# Crystals of space group P-43m that contain sulfur: screening by shear modulus

This section searches 13 crystals of space group P-43m that contain sulfur for one whose shear modulus is 15.89 GPa, within 1.00 GPa. Each candidate is calculated separately with PET-OMAD-S in UPET. The candidates and their mean nearest-neighbour distances, taken from earlier calculations, are as follows.

| candidate | mean nearest-neighbour distance (Å) |
|---|---|
| Li3NbS4 | 2.3593 |
| Zn3BeS4 | 2.1980 |
| Zn3CuS4 | 2.2728 |
| Cd4Te3S | 2.6555 |
| Cd4TeS3 | 2.5726 |
| Be4SeS3 | 2.1183 |
| Zn4Se3S | 2.3771 |
| Hg4TeS3 | 2.5934 |
| Zn4TeS3 | 2.3778 |
| Zn4SeS3 | 2.3397 |
| MgZn3S4 | 2.3413 |
| Zn4Te3S | 2.4693 |
| ZnCu3S4 | 2.2360 |

Among crystals of space group P-43m that contain sulfur, earlier calculations indicate that those with a larger mean nearest-neighbour distance generally have a lower shear modulus, and the selection was made on this basis. Starting with MgZn3S4, the calculated value is 27.91 GPa. The result lies above the target, so Zn4Te3S, whose mean nearest-neighbour distance is larger at 2.4693 Å, is calculated next. It yields 24.67 GPa. The value exceeds the target. The next candidate therefore has a larger mean nearest-neighbour distance: Cd4TeS3, at 2.5726 Å, which gives 15.84 GPa. As the result lies within the tolerance, the search ended with this crystal.